Which of 13 crystals that contain chromium has a density of states near the Fermi level of 0.71 states/eV per atom, within 0.02 states/eV per atom? Density of states near the Fermi level is calculated for one candidate at a time with LDA in VASP 6.6.1. Before the property calculations, each structure was relaxed with PBEsol. The following table lists the known mean atomic mass of each candidate.

| candidate | mean atomic mass (u) |
|---|---|
| CrFeB8 (P2/m) | 19.4 |
| CrMoB8 (C2/m) | 23.4 |
| Zn3CrAs2Cl2 (Cmm2) | 58.6 |
| NbCrN (P4/nmm) | 53.0 |
| BaCrSb2 (I4/mmm) | 108.2 |
| MnCrB8 (P2/m) | 19.3 |
| ZrCrCN (P4/mmm) | 42.3 |
| CaY2CrO6 (R-3) | 36.6 |
| Cr2NiS4 (C2/m) | 41.6 |
| TiCrC2 (R-3m) | 31.0 |
| TiNbCrN3 (P3m1) | 39.1 |
| CrWN2 (R-3m) | 66.0 |
| Hf2Ti2CrN5 (Imm2) | 57.5 |

For crystals that contain chromium, earlier results indicate that the density of states near the Fermi level is mostly higher where the mean atomic mass is higher. Candidates are selected accordingly.

First calculated: Cr2NiS4, with a density of states near the Fermi level of 0.63 states/eV per atom.

The value is too low. Hf2Ti2CrN5, whose mean atomic mass is higher at 57.5 u, is calculated next and gives 0.43 states/eV per atom.

For Hf2Ti2CrN5, the deviation from the target increased despite the trend in mean atomic mass. The rule of thumb does not hold in every case. Since the value is below the target, BaCrSb2 is chosen for its higher mean atomic mass (108.2 u). Result: 0.76 states/eV per atom.

This is too high, so a crystal with a lower mean atomic mass is next: CrWN2, with 66.0 u. It gives 0.72 states/eV per atom.

This crystal is the one that was looked for.